## Selecting among crystals of space group Pm by volume per atom

This section follows a search through 10 crystals of space group Pm for a volume per atom of 7.74 Å³, with a tolerance of 0.60 Å³, where each candidate was calculated in turn with PBEsol in the unnamed code.

The mean atomic mass, already known for each candidate, is listed in the following table.

```
candidate    mean atomic mass (u)
Al2GaB5N8                   18.11
Ga6Sb3As2P                  80.37
ZrSiGe4Sn2                  80.91
HfVN2F2                     49.24
Ta4NbMo3C6                  84.04
AlGa2As3                    65.20
AlGa2InAs4                  72.62
SnPb3Te2Se2                144.18
Mg3CdO4                     31.17
Li2YSbTeSe3                 73.63
```

Among crystals of space group Pm, a higher mean atomic mass has mostly gone along with a larger volume per atom in earlier results, which served as a guide in this search. For AlGa2As3, the first candidate, the calculated volume per atom is 22.73 Å³. Being too high, the result leads to Al2GaB5N8, a candidate with a lower mean atomic mass of 18.11 u. Its calculation gives 7.67 Å³. The value is close enough to 7.74 Å³ to identify this crystal as the one sought, after two runs.